### Selecting one of the crystals that contain cadmium by Young's modulus

This section searches 16 crystals that contain cadmium for one with a Young's modulus of 49 GPa within 2 GPa. Each candidate's Young's modulus is calculated in turn with r2SCAN, using GPAW. The candidates and their formation energy, as obtained in earlier calculations, are tabulated below.

| candidate | formation energy (eV/atom) |
|---|---|
| ZnAlCdAgS4 (I-4) | -0.92 |
| Cd2Ge2AsP3 (C2) | -0.17 |
| AlCd2AuTe4 (I-42m) | -0.46 |
| Cd2TeSe (P3m1) | -0.64 |
| Cd2TeSe (R3m) | -0.64 |
| CsCdI3 (cubic perovskite) | -1.28 |
| Ga2CdPbAs4 (I-42m) | -0.24 |
| In2CdSe4 (I-4) | -0.74 |
| CdTe (P3_121) | -0.47 |
| Na2CdSiS4 (I-42m) | -1.05 |
| Cd4Te2SeS (Pm) | -0.64 |
| In2CdSnP4 (I-42m) | -0.29 |
| CdTe (rock salt) | -0.39 |
| Cd4SeS3 (Amm2) | -0.80 |
| CsRbCd2Br6 (Fm-3m) | -1.57 |
| ZnCdHgS3 (P3m1) | -0.66 |

Among crystals that contain cadmium, a higher formation energy has mostly gone with a higher Young's modulus in earlier results. This trend is used to choose which candidate to try.

The first candidate is Ga2CdPbAs4, whose Young's modulus comes out at 79 GPa.

The result lies above the target. The next choice, In2CdSe4, has a lower formation energy of -0.74 eV/atom and gives 40 GPa.

This is too low, so a crystal with a higher formation energy comes next: Cd2TeSe (P3m1), whose formation energy is -0.64 eV/atom. It gives 39 GPa.

Cd2TeSe (P3m1) does not follow the expected trend: its result is further from the target. The formation energy alone is therefore not a reliable guide, and the search carries on. With the value below the target, a candidate with a higher formation energy is needed, and CdTe (P3_121) (-0.47 eV/atom) gives 49 GPa.

This is the crystal that was sought, and the search ends here.